The pressure is varied for LaPd2Ge2 (I4/mmm). The aim is a lattice parameter c of 10.0888 Å, with a tolerance of 0.0040 Å. UPET 0.3.1 computes each run with PET-MAD-S 1.6. The search is limited to the settings 0, 2, 4 and 6 GPa.

At 0 GPa, the first run yields 10.1216 Å. The value so far is too high. We know that pressure usually shortens the lattice parameters. The next setting is therefore 4 GPa. It gives 10.0686 Å. A straight line through the last two runs reaches the target at about 2.5 GPa. The nearest available setting is 2 GPa. It gives 10.0898 Å. The target of 10.0888 Å is met within the tolerance. The search stops here.

The next table gives each run from this solution in sequence.

| pressure (GPa) | c (Å) |
|---|---|
| 0 | 10.1216 |
| 4 | 10.0686 |
| 2 | 10.0898 |